The task is to find the biaxial strain in the (0001) plane at which Ge2As2Te5 (P-3m1) has a mean nearest-neighbour distance of 2.9451 Å, to within 0.0020 Å. The mean nearest-neighbour distance is calculated with rVV10 in the unnamed plane-wave code. Calculations can only be carried out at the following settings: -1.2, 0, +1.2 and +2.4 %.

The search begins with a run at 0 %, which gives 2.9601 Å. The value so far is too high. Since stretching a crystal usually moves its atoms apart, the next setting to try is -1.2 %, which gives 2.9457 Å. That result is close enough to 2.9451 Å, and the search stops after two runs.